### Searching films that contain tin for a chosen work function

We look for a work function of 4.43 eV, within 0.03 eV, among 10 films that contain tin. Each candidate is calculated separately. The method is r2SCAN, the unnamed program. Below is the mean nearest-neighbour distance of each candidate, as found in earlier calculations.

| candidate | crystal structure | film | mean nearest-neighbour distance (Å) |
|---|---|---|---|
| AlIn5Sn(100) | – | 12 Å, Sn at the surface | 3.016 |
| Hf2Ti2Si6GeSn(100) | – | 9 Å, Sn at the surface | 2.562 |
| Sr2SnBiP2(110) | P4mm | 9.4 Å | 2.682 |
| InSn(10-10) | NiAs type | 4.0 Å | 2.988 |
| SiSn2C(11-20) | R3m | 5.8 Å | 2.108 |
| InCuAuSn(10-10) | – | 7 Å, In at the surface | 2.634 |
| Si3Ge3Sn2C2(11-20) | R3m | 5.6 Å | 2.141 |
| Ti2NiSn(100) | Ama2 | 4.6 Å | 2.463 |
| MoSiSn(0001) | P3_212 | 9.3 Å | 2.557 |
| TaGe4Sn3(100) | – | 11 Å, Ta at the surface | 2.602 |

We choose the next candidate with a rule from earlier results. For films that contain tin, the work function is mostly smaller when the mean nearest-neighbour distance is larger. The first candidate is InCuAuSn(10-10). Its work function comes out as 3.95 eV. This is too low. So we pick a crystal with a smaller mean nearest-neighbour distance: Si3Ge3Sn2C2(11-20), with 2.141 Å. It gives 4.87 eV. The straight line through the last two results reaches the target at a mean nearest-neighbour distance of about 2.377 Å, and Ti2NiSn(100) (2.463 Å) is closest among those left. It gives 4.31 eV. After three runs, the search stops. The results and the search rule point to a mean nearest-neighbour distance between 2.141 Å and 2.463 Å. None of the remaining candidates lies there. The nearest value came from Ti2NiSn(100): 4.31 eV.